One of 14 crystals that contain arsenic is wanted whose volume per atom is 20.268 Å³ within 0.500 Å³. The volume per atom comes from r2SCAN runs in GPAW, one crystal per run. The candidates and their known mean atomic mass:

```
candidate              mean atomic mass (u)
Ag3AsO4 (P-43n)                          58
Al6As3PN2 (P31m)                         37
GaInBiAs (P-4m2)                        117
Al2GaAsP2 (I-4m2)                        43
Al2In4Sb3As3 (C2)                        92
Al4Bi2SbAs (P-42m)                       90
BaSn2AsP (P4mm)                          96
Al2In4B2Sb3As5 (Amm2)                    80
SrCa3Zn2As4 (Amm2)                       64
LaYRh2As2 (Imm2)                         97
Al3BAs4 (P-43m)                          49
TaCd2SbAs4 (Pmm2)                       103
Mo2As2O (R-3m)                           72
Ga4InAs5 (I-4)                           77
```

Earlier results for crystals that contain arsenic show that those with a higher mean atomic mass mostly have a larger volume per atom. This guides the choice of candidates.

First run: Al2In4B2Sb3As5, giving 24.934 Å³.

The value exceeds the target, so the next candidate has a lower mean atomic mass. Ag3AsO4, at 58 u, gives 14.586 Å³.

From the last two results, a linear estimate puts the target near a mean atomic mass of 70 u. The next candidate is therefore Mo2As2O, with 72 u. It gives 19.965 Å³.

This crystal matches the target value 20.268 Å³, so the search stops after three runs.